# Tuning the maximum zone-centre vibration frequency of Zn2CdHgS4 (Pm) by share of S replaced by Se

Calculations with Stillinger-Weber in LAMMPS 22 Jul 2025 are used to find at which share of S replaced by Se the maximum zone-centre vibration frequency of Zn2CdHgS4 (Pm) equals 321 cm⁻¹, within 7 cm⁻¹. Calculations are available only at 0, 25, 50, 75 and 100 %.

Starting at 50 %, the result is 419 cm⁻¹.

The value is too high, and a single run does not tell which direction to take, so a second run follows at 0 %, giving 449 cm⁻¹.

The last step went the wrong way, so the next run is at 100 %, on the other side. It gives 317 cm⁻¹.

That is close enough to the target of 321 cm⁻¹, and the search stops here.

Between the runs, a value of exactly 321 cm⁻¹ would lie at roughly 98.0 %.